Among 9 crystals of space group P3m1 that contain selenium, we look for one with a maximum zone-centre phonon frequency without LO shift of 166.42 cm⁻¹ ± 5.00 cm⁻¹. Candidates are calculated one by one with PET-OMat-S in UPET. The table lists the volume per atom of each candidate, taken from earlier calculations.

| candidate | volume per atom (Å³) |
|---|---|
| Pb8Te3Se4S | 39.349 |
| Hg2TeSe | 33.906 |
| Cd4Hg2Se3S3 | 28.296 |
| Zn2TeSe | 26.600 |
| Zn3BeSeS3 | 19.593 |
| ZnCd5Se4S2 | 27.578 |
| Cd2Hg2SeS3 | 27.503 |
| Mg3Hg3Te5Se | 34.406 |
| Cd3HgTe2Se2 | 33.185 |

Among crystals of space group P3m1 that contain selenium, a larger volume per atom has mostly gone with a lower maximum zone-centre phonon frequency without LO shift in earlier results, and the search uses this.

We begin with Cd2Hg2SeS3. Its maximum zone-centre phonon frequency without LO shift comes out as 270.65 cm⁻¹.

The value is too high. Moving to a larger volume per atom, we take Cd3HgTe2Se2, whose volume per atom is 33.185 Å³, and obtain 174.46 cm⁻¹.

The last two results, joined by a straight line, point to a volume per atom of roughly 33.660 Å³. Among those left, Hg2TeSe is closest at 33.906 Å³, and its result is 146.07 cm⁻¹.

The search is complete without a hit. Its guiding rule, applied to the results, places the volume per atom of the wanted crystal between 33.185 Å³ and 33.906 Å³. All untried candidates fall outside this window. The closest value, 174.46 cm⁻¹, was found for Cd3HgTe2Se2.